The question addressed here is what biaxial strain in the (001) plane gives Li2PdH4 (I4/mmm) a strain normal to the plane of -0.42 %, to within 0.08 %. Each step is a calculation with PBEsol, carried out in GPAW. The available settings are limited to -3, -1.5, +1.5 and +3 %.

Run 1 is at -1.5 % and gives 0.44 %. The current value is too high, and a crystal that is stretched in a plane usually gets thinner across it. The search therefore continued with +1.5 %, which produced -0.38 %. The result falls within the tolerance, which completes the search.